Among 11 crystals that contain platinum, which has a longitudinal speed of sound of 4.7 km/s, within 0.1 km/s? We calculate the longitudinal speed of sound for one candidate after another with r2SCAN in the unnamed code.

For all candidates, the mean atomic mass is available beforehand:

```
candidate,mean atomic mass (u)
CuPtIrRu (P4mm),138
PdPt3Se8 (R-3),110
Al4Pt (I4/mmm),61
TiPtRuSi2 (I-4m2),80
Al2CuPt (P3m1),78
Pd3PtSi4 (Pm),78
PtRhIr2 (P4mm),171
Ti2CrPt (Heusler),86
PdPt3Te3Se5 (R3),122
ScAu7Pt (Imm2),180
Al3CuPt (P3m1),68
```

Among crystals that contain platinum, a higher mean atomic mass mostly goes with a lower longitudinal speed of sound, according to earlier results. The search uses this rule.

We begin with PdPt3Se8 and obtain 4.0 km/s.

The result falls short of the target. We therefore choose Al2CuPt, whose mean atomic mass is lower (78 u), and obtain 4.7 km/s.

The search therefore ends with this crystal.